### Finding the biaxial strain in the (001) plane that gives IrWO5 (Amm2) a chosen density

For IrWO5 (Amm2), the density should reach 7.859 g/cm³, give or take 0.020 g/cm³. The setting varied is the biaxial strain in the (001) plane, and each run uses PBE in VASP. Runs are available only at the following settings: -0.8, 0, +0.8 and +1.6 %.

The search starts at 0 %, which gives 8.065 g/cm³. The value so far is too high. Since stretching a crystal usually lowers its density, the next setting to try is +0.8 %, and it gives 7.961 g/cm³. A straight line through the last two runs reaches the target at about +1.58 %. The nearest available setting is +1.6 %, which gives 7.858 g/cm³. That falls within the tolerance, which completes the search in three runs.